## Finding the pressure that gives SiPbN2F2 (Cmmm) the wanted mean nearest-neighbour distance

At which pressure does the mean nearest-neighbour distance of SiPbN2F2 (Cmmm) come to 1.8730 Å, within 0.0010 Å? Calculations with PBEsol in GPAW 26.7.0 answer this. Keep in mind that calculations are possible at 0, 2.5, 5 and 7.5 GPa only.

The search begins at 0 GPa, which gives 1.8971 Å. So far the result is too high, and it is known that pressure usually brings the atoms closer together. The search therefore continues with 2.5 GPa and obtains 1.8887 Å.

Drawing a straight line through the last two results gives an estimate of about 7.2 GPa. We run at 7.5 GPa, the nearest available setting, and get 1.8731 Å. That is close enough to 1.8730 Å to lie within the tolerance, so the search stops after three runs.